A crystal of the required mean nearest-neighbour distance among crystals of space group Fm-3m

Out of 17 crystals of space group Fm-3m, the aim was to find one with a mean nearest-neighbour distance of 3.20 Å, allowing 0.05 Å. Candidates were calculated one after another with PET-OMAD-S in UPET 0.3.1. The mean atomic mass of each candidate was already known and was listed in the table below.

| candidate | mean atomic mass (u) |
|---|---|
| NbMo3 | 95.2 |
| Rb2SbCl6 | 56.2 |
| Rb2NbVO6 | 41.1 |
| Ag3Au | 130.1 |
| Li3Au | 54.4 |
| K2SeBr6 | 70.7 |
| Cs2TeI6 | 128.3 |
| Ba2TaBiO6 | 76.1 |
| Ba2YBiO6 | 66.9 |
| LaH3 | 35.5 |
| Ba2LaSbS6 | 72.8 |
| Sr3Li | 67.5 |
| GaBiH6 | 35.6 |
| Sr2ZrTiO6 | 41.0 |
| Ba2RuH6 | 42.4 |
| Rb2TeCl6 | 56.8 |
| Rb2TlSbCl6 | 71.0 |

Among crystals of space group Fm-3m, earlier results showed that the mean nearest-neighbour distance was mostly larger where the mean atomic mass was higher. The search followed this trend.

Starting with K2SeBr6, we found a mean nearest-neighbour distance of 2.81 Å. Since the value was below the target, the search moved to a higher mean atomic mass with NbMo3, at 95.2 u, which gave 2.74 Å. Contrary to the rule of thumb, the value for NbMo3 lay further from the target, which showed that mean atomic mass alone did not decide the outcome. We continued. Since the value was below the target, the search moved to a higher mean atomic mass with Cs2TeI6, at 128.3 u, which gave 3.19 Å. This crystal fell within the tolerance, so the search was complete after three runs.